# Finding the right biaxial strain in the (0001) plane for a target density of HfSiC2 (P6_3mc)

The question here: at what biaxial strain in the (0001) plane does the density of HfSiC2 (P6_3mc) reach 7.46 g/cm³, within 0.01 g/cm³? We answer it with PET-OMAD-S calculations in UPET 0.3.1. Keep in mind that the runs are limited to -2.25, -1.5, -0.75 and 0 %.

Starting at 0 %, we obtain 7.34 g/cm³. So far the result is too low. We know that stretching a crystal usually lowers its density. That points us to -0.75 %, and this run gives 7.40 g/cm³. A linear estimate from the last two points puts the target near -1.50 %, so we run at -1.5 %, the closest setting, and get 7.46 g/cm³. This is within the tolerance, and no further runs are needed.